## Setting biaxial strain in the (0001) plane to reach a chosen band gap in Zn3CdS4 (P3m1)

For Zn3CdS4 (P3m1), the question is which biaxial strain in the (0001) plane yields a band gap of 1.50 eV, within 0.01 eV. The answer is sought through PBEsol calculations performed with SIESTA. The runs were restricted to -1.5, 0, +1.5 and +3 %, and no other settings can be evaluated.

A first calculation is made at 0 %, with the result 1.57 eV.
Since the value is too high and the direction is not yet known, +1.5 % is tried next. The result is 1.61 eV.
A linear estimate from the last two results places the target near -2.6 %. At -1.5 %, the closest setting available, the value is 1.50 eV.
This meets the target within the tolerance. The search concludes after three runs.

The complete record of runs, in the order in which they were made, is as follows.

```json
[
  {"strain (%)": 0, "band gap (eV)": 1.57},
  {"strain (%)": 1.5, "band gap (eV)": 1.61},
  {"strain (%)": -1.5, "band gap (eV)": 1.50}
]
```